# Which of the crystals that contain zinc has the wanted band gap

The task is to find, among 8 crystals that contain zinc, a crystal with a band gap of 1.21 eV, give or take 0.08 eV. We compute the candidates one by one with PBEsol in the unnamed code. Earlier calculations provide the following values of mean nearest-neighbour distance for the candidates.

```
candidate              mean nearest-neighbour distance (Å)
Zn2Cd4Te3S3 (C2)                                    2.5074
Sr2ZnCu2S2O2 (I4/mmm)                               2.2916
ZnSiP2 (I-42d)                                      2.2775
V2ZnO6 (C2)                                         1.7329
TiZnCuAgS4 (I-4)                                    2.2989
ZnSiPb (P6_3/mmc)                                   2.8883
Zn4SiGeO8 (I-4)                                     1.7757
Zn5Cd2Te6S (R3m)                                    2.5990
```

In crystals that contain zinc, a smaller band gap mostly goes with a larger mean nearest-neighbour distance, according to earlier results. This guides the search.

1. We calculate Zn2Cd4Te3S3 first and get 0.57 eV.
2. Since the result is too low, the next candidate has a smaller mean nearest-neighbour distance: ZnSiP2, at 2.2775 Å, giving 1.16 eV.

This crystal fits, and the search is done after two runs.